# Finding the biaxial strain in the (001) plane that gives Ni3PtSi2Ge2 (Pm) a chosen density

For Ni3PtSi2Ge2 (Pm), the question is which biaxial strain in the (001) plane brings the density to 8.73 g/cm³, within 0.02 g/cm³. Runs with PBEsol in VASP settle it. Only a discrete set of settings can be examined here, namely 0, +1.5, +3 and +4.5 %.

The first run, at 0 %, gives 8.96 g/cm³. It helps here to recall that stretching a crystal usually lowers its density. The value obtained so far is too high, so the next run uses +1.5 %, on the side this indicates, and yields 8.84 g/cm³. A linear estimate from the last two runs places the target near +2.9 %. We take the nearest available setting, +3 %, and obtain 8.73 g/cm³. This lies within the tolerance of the target, so the search ends after three runs.